Searching crystals that contain gallium for a target band gap

We have 14 crystals that contain gallium and want the one whose band gap is 1.36 eV, within 0.10 eV. Each candidate gets its own PBE+D3(BJ) calculation in CP2K, one after another. The crystal structures were relaxed beforehand with PBE, and these calculations start from those structures.

To guide the choice, this is the mean atomic mass of every candidate, already known:

| candidate | structure | mean atomic mass (u) |
|---|---|---|
| SrAl3Ga | Cccm | 48 |
| AlGa3Sb2As2 | Pmm2 | 79 |
| Al3GaInAs3P2 | Cm | 55 |
| Al4GaAs5 | R3m | 55 |
| Al2GaInS6 | R3 | 43 |
| CsGaS2 | C2/c | 67 |
| Ga3InO6 | Cm | 42 |
| GaInAsN | R3m | 68 |
| GaInO3 | R32 | 47 |
| AlGa2N3 | Cc | 35 |
| AlGa2N3 | Cm | 35 |
| Ga2Sb3AsP4 | R3m | 70 |
| GaPO4 | P3_121 | 27 |
| AlGaSbN | Pmm2 | 58 |

We lean on earlier results for crystals that contain gallium here, which show that those with a higher mean atomic mass mostly have a smaller band gap.

Beginning with Ga2Sb3AsP4, we get a band gap of 0.00 eV.

We're below the target, so we pick Al3GaInAs3P2, whose mean atomic mass of 55 u is lower. That gives 1.31 eV.

With that result, close to 1.36 eV, this crystal is the one the search was looking for.